The aim of this series is to determine at which shear strain between [010] and [100] the mean nearest-neighbour distance of FeCo2Pt (P2/m) reaches 2.5525 Å, within 0.0020 Å. Calculations with PBEsol in GPAW are used to answer this. Calculations can be carried out only at the following settings: 0, +1.12, +2.25 and +3.38 %.

The initial run was made at 0 % and produced 2.5636 Å. The first run used the setting at one end of the range, and its value came out too high. That leaves only the settings on one side, so +1.12 % is tried next. It gives 2.5511 Å. The search is therefore complete, having required two runs in total. If the runs are interpolated, 2.5525 Å exactly is expected at approximately +0.99 %.